At which biaxial strain in the (11-20) plane does the density of Na3Sb (P6_3/mmc) reach 2.86 g/cm³, within 0.01 g/cm³? Calculations with PBEsol in VASP answer this. Runs are possible only at -2.4, -1.2, 0, +1.2 and +2.4 %.

The calculation at 0 % comes first. It gives 2.76 g/cm³. The result is too low. Recall that stretching a crystal usually lowers its density. We therefore try −1.2 % and get 2.81 g/cm³. From the last two runs, a straight line puts the target at about −2.4 %. The nearest setting is −2.4 %. There we get 2.86 g/cm³. The value lies within the tolerance, so we stop.